The question was which of 12 crystals of space group I4/mmm has a mean nearest-neighbour distance of 2.2468 Å, within 0.0400 Å. I calculated the mean nearest-neighbour distance one candidate at a time with r2SCAN in VASP.

Here are the known values of the mean atomic mass for all the candidates.

| candidate | mean atomic mass (u) |
|---|---|
| TaV2N3 | 54 |
| Al3Ni4 | 45 |
| Cs2Rb2Br2O | 88 |
| SrPd2P2 | 72 |
| VAg8 | 102 |
| ZrHf4N5 | 88 |
| Ba4ZnCu2HgO8 | 67 |
| GdPd2P2 | 86 |
| Y2Sc3N5 | 38 |
| SnPb2Se3 | 128 |
| Sr3Mn2O7 | 40 |
| SiGe2SnPb8 | 162 |

To choose, I relied on what earlier results show for crystals of space group I4/mmm: where the mean atomic mass is higher, the mean nearest-neighbour distance is mostly larger too.

I started with SrPd2P2, which gave 2.5319 Å. Too high, so I picked Al3Ni4, whose mean atomic mass of 45 u is lower. Its result was 2.4112 Å. The value was above the target. Going to a lower mean atomic mass meant Y2Sc3N5, at 38 u, which gave 2.2548 Å. This one fits, and the search ended after three runs.